This section reports on a search among 14 crystals of two elements for one with a volume per atom of 17.3 Å³, with a tolerance of 0.7 Å³. Each candidate is calculated in turn with rev-vdW-DF2 in VASP. The table below gives the known mean atomic mass for every candidate.

```
candidate            mean atomic mass (u)
SiO2 (P6_422)                       20.03
HgO (P6/mmm)                       108.29
InPd (rock salt)                   110.62
InTe (I4/mcm)                      121.21
PtS2 (CdI2 type)                    86.40
GaAs (wurtzite)                     72.32
BaO2 (I4/mmm)                       56.44
Au2Pb (cubic Laves)                200.38
BeTe (zinc blende)                  68.31
HgTe (zinc blende)                 164.09
ZnO (wurtzite)                      40.69
MoSe2 (P6_3/mmc)                    84.63
PdTe2 (CdI2 type)                  120.54
PbSe (rock salt)                   143.09
```

Among crystals of two elements, earlier results indicate that a higher mean atomic mass mostly goes with a larger volume per atom. The selection of candidates is guided accordingly. The search started from PtS2, for which the calculated volume per atom is 18.1 Å³. The last result is too high, so a crystal with a lower mean atomic mass was taken next: GaAs, with a mean atomic mass of 72.32 u. It gave 23.3 Å³. The result for GaAs did not follow the rule of thumb and moved away from the target. The mean atomic mass is therefore not the sole determinant, and the search continues. Since the value exceeds the target, the next candidate was chosen with a lower mean atomic mass. This is SiO2, at 20.03 u, and the result was 13.9 Å³. From a linear estimate through the last two points, a mean atomic mass of about 38.94 u is expected to meet the target. ZnO, with 40.69 u, lies closest, and it gave 12.1 Å³. The outcome for ZnO departs from the rule of thumb, as it moved away from the target. This shows that mean atomic mass alone does not decide the matter. The search goes on. Since the value falls short of the target, the next candidate was chosen with a higher mean atomic mass. This is BeTe, at 68.31 u, and the result was 22.5 Å³. A straight line through the last two results places the target at a mean atomic mass of about 54.50 u. Of the remaining candidates, BaO2 comes nearest, at 56.44 u, and it gave 16.9 Å³. The search ends with BaO2, whose value of 16.9 Å³ satisfies the target of 17.3 Å³. In total, six runs were required.